**Setting pressure to reach a given lattice parameter a in SrYIr4C4 (F222)**

Target: lattice parameter a of SrYIr4C4 (F222) at 6.3969 Å ± 0.0006 Å. Variable: pressure. Method PBEsol, program VASP. Runs are available only at 0, 2, 4, 6 and 8 GPa.

First run at 0 GPa gives 6.3987 Å.

The result is too high, and pressure usually shortens the lattice parameters. That points to 2 GPa, which was run next and gives 6.3971 Å.

This is within the tolerance around the target of 6.3969 Å, so the search ends here after two runs.